Task: find the biaxial strain in the (001) plane at which the band gap of MgTe3 (P-42_1m) reaches 0.548 eV, within 0.006 eV. Each trial is a revPBE calculation in SIESTA 5.4.2. Structures were not relaxed with the method used here but earlier, with PBEsol. You may choose from -3, -2, -1 and 0 %, and no other settings are possible.

We start at 0 % and obtain 0.565 eV. Since the starting setting was an extreme one and its result came out too high, the search can only move in one direction. Trying −2 % gives 0.512 eV. From a linear estimate based on the last two runs, the target lies near −0.6 %. The closest setting we can use is −1 %, giving 0.549 eV. This result lies within the tolerance, and the search ends here.